### Films that contain gold screened for surface energy

I used EAM in LAMMPS 22 Jul 2025 to find which of 9 films that contain gold reaches a surface energy of 0.94 J/m². The tolerance was 0.02 J/m², and each run covered one candidate.

Each candidate's mean nearest-neighbour distance is known from earlier calculations, as follows:

```
candidate      crystal structure   film  mean nearest-neighbour distance (Å)
NiAu2Pd(110)              P4/mmm  4.1 Å                                2.599
Cu3Au2(001)                 C2/m  5.6 Å                                2.530
Ni2Au(100)                  C2/m  6.5 Å                                2.533
AgAu2(0001)            CdI2 type  7.0 Å                                2.837
AuPt(11-20)              WC type  7.0 Å                                2.662
AgAu(11-20)              WC type  4.4 Å                                2.704
CuAu2Pt3(100)               C2/m  8.6 Å                                2.638
TiAg2Au(110)              P4/mmm  7.1 Å                                2.790
Ag3Au(0001)             P6_3/mmc  7.1 Å                                2.830
```

Earlier results tell us something about films that contain gold. When the mean nearest-neighbour distance is larger, the surface energy is mostly lower. I relied on that.

I started with Ni2Au(100), which gives 1.13 J/m². Too high, so I picked NiAu2Pd(110), whose mean nearest-neighbour distance is larger at 2.599 Å. Its result is 1.34 J/m². With NiAu2Pd(110), the rule of thumb failed. Other factors besides mean nearest-neighbour distance matter here. Since the value is too high, the next candidate should have a larger mean nearest-neighbour distance. TiAg2Au(110), with 2.790 Å, gives 1.04 J/m². That is too high. So the next candidate has a larger mean nearest-neighbour distance: Ag3Au(0001), at 2.830 Å. It gives 0.94 J/m². That matches the target of 0.94 J/m². The search ends with this crystal, after four runs.